The surface energy of TaWSi2Ge2 (C2/m) is calculated at several values of thickness of a film with (100) faces with PBE in the unnamed code, until it reaches 1.661 J/m² to within 0.007 J/m². Results can only be obtained for 4.1, 8.2, 12.3 and 16.4 Å.

The initial calculation, at 16.4 Å, returns 1.706 J/m². A value above the target from the first run, taken at an end of the range, leaves only one direction open. Next in that direction is 8.2 Å, with a result of 1.665 J/m². This meets the target within the tolerance, so the search is complete after two runs.